The aim of this part of the work was to locate the strain along [100] under uniaxial stress for which the transverse strain of HfTi3Si2Ge2 (Pm) equals -0.3 % within a tolerance of 0.1 %. The calculations were carried out with PBEsol in VASP 6.6.1. Since runs are possible only at -2, -1, +1 and +2 %, the answer is restricted to these values.

The search started from +2 %, which gives a value of -0.5 %. It is known that a crystal that is stretched in one direction usually shrinks across it. As the current result was too low, this pointed to -1 % as the next setting, and the run there gave 0.2 %.

Drawing a straight line through the last two points suggests that the target is reached at roughly +1.1 %. At the nearest available setting, +1 %, the calculation yields -0.2 %. This value lies within the tolerance, so the search was complete after three runs.